# Searching crystals of space group Pm that contain tin for a chosen density of states near the Fermi level

Among 9 crystals of space group Pm that contain tin, we look for a density of states near the Fermi level of 0.565 states/eV per atom, within 0.010 states/eV per atom. Calculations with PBEsol in SIESTA handle one candidate at a time.

The following table shows the volume per atom of each candidate. These values come from earlier calculations.

\begin{tabular}{lr}
\hline
candidate & volume per atom (Å³) \\
\hline
CoNiPd2Si2Sn2 & 15.8 \\
CoNi3Ag2Sn2 & 14.3 \\
SiGe3Sn4 & 28.6 \\
LiAg5Sn2 & 18.1 \\
Ni3Ag3Sn2 & 16.8 \\
NiCu3Ag2Sn2 & 15.2 \\
NiAg4PdSn2 & 16.8 \\
NiAg2Sn & 16.6 \\
Ag2PdSn & 17.4 \\
\hline
\end{tabular}

For crystals of space group Pm that contain tin, the volume per atom and the density of states near the Fermi level tend to move in opposite directions. Earlier results show that a larger volume per atom mostly means a lower density of states near the Fermi level. The search follows that hint.

The search opens with LiAg5Sn2. Its density of states near the Fermi level is 0.261 states/eV per atom. That is too low, so the next candidate should have a smaller volume per atom. The choice is CoNi3Ag2Sn2, whose volume per atom is 14.3 Å³. It gives 0.829 states/eV per atom. By a linear estimate, the target sits at a volume per atom of about 16.1 Å³. The best match left is CoNiPd2Si2Sn2, whose volume per atom is 15.8 Å³. The calculation gives 0.317 states/eV per atom. Following a straight line through the last two points leads to a volume per atom of about 15.1 Å³. Among the remaining crystals, NiCu3Ag2Sn2 is closest, at 15.2 Å³. It yields 0.356 states/eV per atom. The search ends here without a match. Judging by the results so far and the rule that guided the search, the wanted crystal should have a volume per atom between 14.3 Å³ and 15.2 Å³. None of the untried candidates falls in that range. The closest result came from NiCu3Ag2Sn2, with 0.356 states/eV per atom.